# Crystals that contain aluminium: selection of a candidate by volume per atom

Among 11 crystals that contain aluminium, one with a volume per atom within 0.700 Å³ of 24.113 Å³ is sought. Calculations are performed with LAK in VASP 6.6.1 for a single candidate at a time.

The following table gives the known mean atomic mass for every candidate.

```
candidate           mean atomic mass (u)
TiAl3 (I4/mmm)                        32
AlP (WC type)                         29
AlCu3 (Pmmm)                          54
AlGaIn2P4 (P3m1)                      56
ScAl2Ga3N6 (P31m)                     33
AlInBi2 (P-4m2)                      140
AlCu2Ru (F-43m)                       64
Al2SnC2 (P-3m1)                       39
AlSb (zinc blende)                    74
GaAlAs2 (P3m1)                        62
AlInSbP (Pmm2)                        74
```

Since earlier results for crystals that contain aluminium show a larger volume per atom mostly where the mean atomic mass is higher, the candidates are chosen with this in view. AlInSbP is calculated first. Its volume per atom is 28.354 Å³. This is too high, so a crystal with a lower mean atomic mass is taken next. The choice is GaAlAs2, with a mean atomic mass of 62 u, and it gives 23.746 Å³. This result matches the target within the tolerance, so the crystal is the one being looked for. The search required two runs.